Which of these 8 crystals of space group Cm reaches a band gap of 0.30 eV (within 0.06 eV)? We check one candidate after another with revTPSS calculations in VASP. The crystal structures had been relaxed with LDA before these calculations.

We already have the mean atomic mass for each candidate, so we list it here:

| candidate | mean atomic mass (u) |
|---|---|
| ScAlN2 | 24.99 |
| ScGaN2 | 35.67 |
| GaAlAs2 | 61.64 |
| Cs2Ge2Br3Cl3 | 75.71 |
| Al3B5N8 | 15.44 |
| TaNbN2 | 75.47 |
| Cs2Ge2I3Br3 | 103.15 |
| ScInN2 | 46.95 |

Among crystals of space group Cm, a higher mean atomic mass has mostly gone together with a smaller band gap in earlier results, which helps guide the choice here.

The first candidate is GaAlAs2, and its band gap comes out as 1.16 eV. That is too high. The next candidate, Cs2Ge2I3Br3, has a higher mean atomic mass (103.15 u) and gives 0.26 eV. So this crystal matches within the tolerance, and the search stops here.